The question addressed here is which of 13 crystals of space group P3m1 has a band gap of 0.7 eV, within 0.1 eV. The band gap is calculated with LDA in CP2K 2026.2 for one candidate at a time. The geometries were not relaxed anew here, but taken from an earlier relaxation with PBEsol.

The search can draw on the mean atomic mass, known for every candidate and set out in the table below.

<table>
<tr><th>candidate</th><th>mean atomic mass (u)</th></tr>
<tr><td>SiPbC2</td><td>64.8</td></tr>
<tr><td>Mg2Zn3PbTe6</td><td>101.5</td></tr>
<tr><td>YScGaN3</td><td>40.9</td></tr>
<tr><td>Ga4InBN6</td><td>40.7</td></tr>
<tr><td>ScAl2GaN4</td><td>28.1</td></tr>
<tr><td>ScIn4BAs5N</td><td>75.3</td></tr>
<tr><td>Zn6Te2SeS3</td><td>68.6</td></tr>
<tr><td>TiCrAlC</td><td>34.7</td></tr>
<tr><td>Cd6Te2SeS3</td><td>92.1</td></tr>
<tr><td>ScAlIn4As5N</td><td>76.7</td></tr>
<tr><td>Zn2SeS</td><td>60.4</td></tr>
<tr><td>ScGaInN3</td><td>45.3</td></tr>
<tr><td>Hg6Te2SeS3</td><td>136.2</td></tr>
</table>

Among crystals of space group P3m1, a higher mean atomic mass has mostly gone together with a smaller band gap in earlier results, which provides a guide for the search.

Starting with Cd6Te2SeS3, the calculation gives a band gap of 0.0 eV.

With the value too low, the next choice is SiPbC2, which has a lower mean atomic mass of 64.8 u and gives 0.8 eV.

It follows that this is the crystal being looked for, found after two runs.